This memo reports a search for the thickness of a film with (100) faces at which SnO2 (P4_2/mnm) has an electron affinity of 6.527 eV, to within 0.020 eV. All runs use PBEsol in Quantum ESPRESSO. Only the following settings can be checked: 4.8, 7.2, 9.5 and 11.9 Å.

The first run, at 11.9 Å, gives 6.616 eV. The first run used the setting at one end of the range, and its value came out too high. Only settings on one side remain, so 9.5 Å is next. It gives 6.517 eV. That is within tolerance of the target, so the search stops here.